The question is at which pressure the band gap of MgSe (rock salt) reaches 1.80 eV, within 0.01 eV. Calculations with PBE in the unnamed plane-wave code answer it. Runs are available only at -2, -1, 0, 0.9, 2.1, 4.5, 9, 15, 22.5 and 30 GPa.

At 15 GPa, the first run gives 2.06 eV.
This lies above the target. A single run cannot show the trend, so the next run is at 0 GPa. The result is 1.77 eV.
From a straight line through the last two runs, the target lies at about 1.55 GPa. At 2.1 GPa, the nearest setting, the result is 1.83 eV.
A straight line through the last two results meets the target near 1.05 GPa. The run at 0.9 GPa gives 1.80 eV.
This value lies close enough to the target of 1.80 eV. The search is complete.